Search over share of O replaced by N for the lattice parameter b of In2Si2O7 (C2/m)

This search looks for the share of O replaced by N that gives In2Si2O7 (C2/m) a lattice parameter b of 8.7648 Å, with a tolerance of 0.0006 Å. All runs use PET-OMat-S in UPET. The available settings are limited to 0, 4.76, 7.14 and 14.29 %.

The run at 4.76 % comes first and gives 8.7665 Å. This is too high, and one run does not show which way to go. A second run at 14.29 % gives 8.8006 Å. The value moved away from the target. A run at 0 %, in the opposite direction, gives 8.7651 Å. The value is close enough to the target, so no further run is needed. The search took three runs.

All runs are listed below in the order in which they were carried out.

\begin{tabular}{lr}
\hline
share replaced (\%) & b (Å) \\
\hline
4.76 & 8.7665 \\
14.29 & 8.8006 \\
0 & 8.7651 \\
\hline
\end{tabular}